A band gap of 1.89 eV, within 0.06 eV, is to be found among 13 crystals that contain indium. Calculations with PBE in FLEUR are carried out for one candidate at a time. All calculations were performed on structures that had been relaxed with PBEsol beforehand.

The mean atomic mass of each candidate is already known and is listed in the table below.

```
candidate   structure  mean atomic mass (u)
In5TlBi6        P-4m2                   169
ScAlInN3         Imm2                    38
InAg2Sb        P4/mmm                   113
InSi            I-4m2                    71
K6InAuS4          R-3                    56
InCuAg2         I-4m2                    99
Sc2AlIn2N5        R3m                    42
Ga3InN4         P-43m                    48
ScInN2           P2/m                    47
In2Cu            C2/m                    98
InBN2           P-4m2                    38
AlIn4N5          R-3m                    56
In5SbAs4        I-4m2                   100
```

The selection makes use of the observation, from earlier results for crystals that contain indium, that a higher mean atomic mass is mostly accompanied by a smaller band gap. For the first candidate, In5SbAs4, the calculation gives 0.00 eV. This result is too low, so a crystal with a lower mean atomic mass is taken next: ScAlInN3, with a mean atomic mass of 38 u. It gives 1.93 eV. With this, the crystal that was sought has been found.